### Searching among crystals of space group I4_1/a that contain oxygen for a target band gap

Using PBE0@PBE in GPAW 26.7.0, we compute the band gap of 11 crystals of space group I4_1/a that contain oxygen one by one until a candidate reaches 6.996 eV within 0.090 eV. We relax all crystal structures with PBE before these calculations.

The candidates and their known mean atomic mass are as follows.

| candidate | mean atomic mass (u) |
|---|---|
| HfSiO4 | 45 |
| BaMoO4 | 50 |
| SrMoO4 | 41 |
| HfGeO4 | 53 |
| ZrHfO4 | 56 |
| KIO4 | 38 |
| ZrSiO4 | 31 |
| ZrGeO4 | 38 |
| NaIO4 | 36 |
| BaWO4 | 64 |
| LiIO4 | 33 |

We select candidates using earlier results for crystals of space group I4_1/a that contain oxygen, in which a higher mean atomic mass mostly accompanies a larger band gap.

The search begins with BaMoO4, which yields 6.551 eV.

This is too low, so we turn to a crystal with a higher mean atomic mass: ZrHfO4, with a mean atomic mass of 56 u, gives 6.978 eV.

The value matches the target of 6.996 eV within the tolerance, so this crystal ends the search after two runs.